For AlCo (C2/m), the biaxial strain in the (010) plane is varied until the density reaches 5.974 g/cm³ within 0.010 g/cm³, with each run calculated by PBE in VASP 6.6.1. At settings other than -2, -1, 0, +1 and +2 %, no runs could be done.

The first run, at 0 %, gives 5.901 g/cm³. Up to this point the value was too low. It is known that stretching a crystal usually lowers its density, so the search moved to −2 % and obtained 6.058 g/cm³. A linear estimate from the last two runs puts the target at about −0.9 %, so the next run is at −1 %, the nearest setting available. It gives 5.978 g/cm³. The difference from the target is within the tolerance, and the search was complete after three runs.